## Search among tin-doped crystals for a target maximum gap near the Fermi level

To find which of 13 tin-doped crystals reaches a maximum gap near the Fermi level of 0.63 eV within 0.07 eV, we ran PBEsol calculations in VASP, one candidate at a time. The table below lists the distance to the site's neighbours of each candidate, taken from earlier calculations.

```
candidate,crystal structure,defect,mean distance to neighbours (Å)
InGaZnO4,R3m,"Sn-doped, cell of 28 atoms",2.0387
ZrC,P6_3mc,"Sn-doped, cell of 36 atoms",2.2063
ZrCoBi,half-Heusler,"Sn-doped, cell of 24 atoms",2.6417
GaIn2P3,P3m1,"Sn-doped, cell of 24 atoms",2.5383
K2Al2Sb2O7,P-3m1,"Sn-doped, cell of 26 atoms",1.9665
AlGa3In2N6,Cm,"Sn-doped, cell of 36 atoms",2.0853
Al4GaN5,R3m,"Sn-doped, cell of 40 atoms",2.0677
Al3AsP2,P3m1,"Sn-doped, cell of 54 atoms",2.5903
Pb3O4,P4_2/mbc,"Sn-doped, cell of 28 atoms",2.0989
Ir2SbAsS2,P2_1,"Sn-doped, cell of 24 atoms",2.5585
AlGa2N3,I-4m2,"Sn-doped, cell of 30 atoms",2.0970
AlGa2Sb2As,Imm2,"Sn-doped, cell of 30 atoms",2.7780
Sc2Ga2InN5,R3m,"Sn-doped, cell of 40 atoms",2.1979
```

Among tin-doped crystals, a larger distance to the site's neighbours had mostly gone with a smaller maximum gap near the Fermi level in earlier results, and we chose candidates accordingly.

1. For Sn-doped AlGa2Sb2As, the first candidate, the result was 0.23 eV.
2. This was too low, so a crystal with a smaller distance to the site's neighbours came next: Sn-doped Al3AsP2, whose distance to the site's neighbours is 2.5903 Å. It gave 0.62 eV.

Sn-doped Al3AsP2 gave 0.62 eV, which met the target. That was two runs in total.